The task is to find, among 12 crystals that contain zinc, a crystal with an entropy at 298 K of 38.7 J/(K·mol of atoms), to within 0.9 J/(K·mol of atoms). Each candidate is calculated separately with PET-OMAD-S in UPET.

For each candidate the volume per atom is already known from previous calculations, as shown below.

```
candidate      structure  volume per atom (Å³)
ZnO             wurtzite                  11.8
ZnCd3S4            P-43m                  23.2
ScZn           CsCl type                  18.0
YZnPb       half-Heusler                  24.6
LiZnP       half-Heusler                  15.2
ZnNi              P4/mmm                  11.5
ZnBeS2             P-4m2                  16.6
Zn3BeS4            P-43m                  17.8
MgZnBeTe3           P3m1                  27.6
K4ZnAs2             R-3m                  35.5
ZnO          zinc blende                  11.8
Cu2ZnSnSe4         I-42m                  22.6
```

Within crystals that contain zinc, earlier results show that the entropy at 298 K is mostly higher when the volume per atom is larger. Candidates are chosen with this in mind.

For K4ZnAs2, the first candidate, the calculation gives 46.1 J/(K·mol of atoms). The value is too high. YZnPb, with a smaller volume per atom of 24.6 Å³, comes next and gives 46.7 J/(K·mol of atoms). YZnPb went the wrong way relative to the target. The volume per atom does not tell the whole story, so the search continues. We need a lower value and therefore a smaller volume per atom. The next candidate, ScZn (18.0 Å³), yields 35.5 J/(K·mol of atoms). Since the value is below the target, the next choice is Cu2ZnSnSe4, whose volume per atom is larger at 22.6 Å³. The result is 38.7 J/(K·mol of atoms). The search ends with this crystal, which meets the target after four runs.